I want the pressure that brings the lattice parameter c of GaN (wurtzite) to 5.139 Å, within 0.005 Å, and I find it through PBE calculations in Quantum ESPRESSO. Only the following settings can be used for a run: 0, 4, 8 and 12 GPa.

The run at 0 GPa comes first and gives 5.244 Å. At this point the result was too high. It is known that pressure usually shortens the lattice parameters, so the next run used 4 GPa and gave 5.206 Å. A linear estimate from the last two runs puts the target near 11.1 GPa, so I run at 12 GPa, the closest setting available. It gives 5.140 Å. This result is close enough to the target of 5.139 Å, and I end the search after three runs.